Question: which of 12 films with (11-20) faces that contain tin has a density of states near the Fermi level of 0.48 states/eV per atom, within 0.01 states/eV per atom? The density of states near the Fermi level is calculated for one candidate at a time with PBEsol in Quantum ESPRESSO. For each candidate, the mean nearest-neighbour distance is already known from earlier calculations:

```
candidate          crystal structure                    film  mean nearest-neighbour distance (Å)
SiSn(11-20)                NiAs type                   3.8 Å                                2.727
SnGeSiC(11-20)                  P3m1                   5.6 Å                                2.045
Si6SnC(11-20)                    R3m                  11.2 Å                                2.127
GeSnPbC(11-20)                  P3m1                   6.1 Å                                2.191
Nb2CoCuSn2(11-20)               P3m1                   6.5 Å                                2.556
CuPtSn2(11-20)                 P-3m1                   6.2 Å                                2.623
CuAuSn2(11-20)                 P-3m1                   4.2 Å                                2.601
Cu2AgSn(11-20)                 P-6m2                   4.1 Å                                2.488
AlAu2Sn(11-20)                 P-6m2                   4.1 Å                                2.594
ZnSnTeC(11-20)                   R3m                   5.6 Å                                2.122
SnBi(11-20)                        –  9 Å, Sn at the surface                                3.053
SnPb(11-20)                     R-3m                  10.2 Å                                3.199
```

As earlier results for films with (11-20) faces that contain tin show, a larger mean nearest-neighbour distance usually means a higher density of states near the Fermi level. Candidates are chosen with this in mind.

First up is Si6SnC(11-20), at 0.26 states/eV per atom. The value is below target. A larger mean nearest-neighbour distance should help, so CuPtSn2(11-20) (mean nearest-neighbour distance 2.623 Å) was run next and gives 0.48 states/eV per atom. The crystal meets the requirement, so no further candidates are checked. Total: two runs.